Among 12 crystals of space group Pm that contain nitrogen, we looked for a density of 5.571 g/cm³, within 0.100 g/cm³. The density was computed with PET-OMat-S in UPET for one candidate at a time.

The table lists the mean atomic mass of each candidate, which was already known.

| candidate | mean atomic mass (u) |
|---|---|
| Ga4SbAs2N | 71 |
| NbCr2RuCN | 54 |
| Al4SbAs2N | 49 |
| Ga5In3N8 | 50 |
| HfSiGe3SnN8 | 47 |
| InB3N4 | 25 |
| GaIn3SbN3 | 72 |
| HfSi2N4 | 42 |
| In4SbAs2N | 93 |
| AlIn2BN4 | 40 |
| Si3Pb3N8 | 58 |
| V3Ga3N8 | 34 |

Among crystals of space group Pm that contain nitrogen, a higher mean atomic mass mostly goes with a higher density, according to earlier results. This trend guided the search.

InB3N4 was calculated first. It gives 4.759 g/cm³. To raise the result, we chose AlIn2BN4, whose mean atomic mass is higher (40 u). This gives 5.559 g/cm³. This crystal meets the target of 5.571 g/cm³, and the search ends.